To identify a crystal with a minimum direct gap of 1.18 eV (tolerance 0.04 eV) among 13 crystals that contain gallium, optB88-vdW calculations were run in SIESTA 5.4.2 for one candidate at a time. Structural relaxation had been carried out beforehand with PBE+D3(BJ), and those structures were used without change. The table below lists the mean atomic mass, known in advance for each candidate.

| candidate | structure | mean atomic mass (u) |
|---|---|---|
| GaInSeS | P3m1 | 73.89 |
| GaInTeSe | P3m1 | 97.78 |
| Ga3InTe4 | P3m1 | 104.30 |
| AlGa3B4P4N4 | P-6m2 | 28.71 |
| GaB3PN3 | P3m1 | 21.89 |
| Ga2SeS | P3m1 | 62.62 |
| GaInSeS | R3m | 73.89 |
| GaInSe2 | R3m | 85.62 |
| GaInSeS | P-6m2 | 73.89 |
| AlGaBN3 | P6_3mc | 24.92 |
| GaInSe2 | P6_3mc | 85.62 |
| GaSb3Te3Se3 | P3m1 | 105.47 |
| Ga8Te2Se3S3 | P3m1 | 71.63 |

Candidates were selected using the trend found earlier for crystals that contain gallium: a higher mean atomic mass mostly came with a smaller minimum direct gap. The search began with GaInSeS (P-6m2), which gave 0.55 eV. The value was below the target. A crystal with a lower mean atomic mass, AlGa3B4P4N4 at 28.71 u, was calculated next and yielded 0.50 eV. For AlGa3B4P4N4, the value moved away from the target in spite of the rule of thumb. Other factors besides the mean atomic mass evidently played a role, and further candidates were calculated. As the last result was too low, the search moved to a lower mean atomic mass and took GaB3PN3 (21.89 u), giving 1.16 eV. This crystal met the requirement, and the search ended after three runs.